Reaching a target pressure for CdSe (zinc blende) by varying the biaxial strain in the plane normal to [111]

To find the biaxial strain in the plane normal to [111] for which the pressure of CdSe (zinc blende) equals −0.45 GPa within 0.05 GPa, we run a series of r2SCAN calculations in the unnamed code. The calculations are limited to a fixed set of settings, namely +0.42, +0.83, +1.25, +1.67 and +2.08 %.

Our first run is at +1.67 % and gives −0.93 GPa.

It is well established that stretching a crystal lowers the pressure in it. With the current value too low, the sensible next choice is +0.83 %, and it yields −0.46 GPa. This is close enough to the target of −0.45 GPa, within the tolerance, and the search ends after two runs.